Here we look for a crystal with a maximum zone-centre phonon frequency without LO shift of 672.9 cm⁻¹, within 7.0 cm⁻¹, among 9 crystals of space group R3m that contain oxygen. One candidate at a time is calculated with PET-MAD-S 1.6+D3(BJ) using UPET 0.3.1.

Before we start, let's look at the volume per atom of each candidate, as found in earlier calculations.

| candidate | volume per atom (Å³) |
|---|---|
| SrHfO3 | 13.8 |
| SrZrO3 | 14.2 |
| ScZnGaO4 | 11.2 |
| Al2O3 | 9.0 |
| SrTiO3 | 11.8 |
| InGaZnO4 | 11.5 |
| ZnCdO2 | 13.7 |
| ZnAlGaO4 | 10.2 |
| ZnSnO3 | 11.7 |

Since earlier results for crystals of space group R3m that contain oxygen show that a larger volume per atom mostly comes with a lower maximum zone-centre phonon frequency without LO shift, the volume per atom gives us a hint about where to look. Starting with ZnAlGaO4, the calculation yields 759.1 cm⁻¹. The value lies above the target. A crystal with a larger volume per atom is therefore next: ZnSnO3, whose volume per atom is 11.7 Å³. It gives 600.1 cm⁻¹. From the last two results, a linear estimate points to a volume per atom of roughly 11.0 Å³. We try ScZnGaO4, whose volume per atom of 11.2 Å³ is nearest, and obtain 674.3 cm⁻¹. Here we have found the crystal we wanted, after three runs.